**Tuning the volume per atom of MgCd2HgTe4 (Cm) through the strain along [001] under uniaxial stress**

The question is at which strain along [001] under uniaxial stress the volume per atom of MgCd2HgTe4 (Cm) reaches 34.343 Å³, within 0.030 Å³. It is answered by PBEsol calculations in VASP. No settings other than -2.4, -1.2, 0, +1.2 and +2.4 % are accessible for the runs.

A first run at 0 % gives 34.097 Å³. Because stretching a crystal usually gives it more volume, a value that is too low indicates on which side the next setting should lie. The setting +1.2 % was taken and yielded 34.229 Å³. The linear estimate from the last two runs is about +2.2 %. At +2.4 %, the closest setting available, 34.359 Å³ is obtained. The target of 34.343 Å³ is reached within the tolerance. No further settings were tried.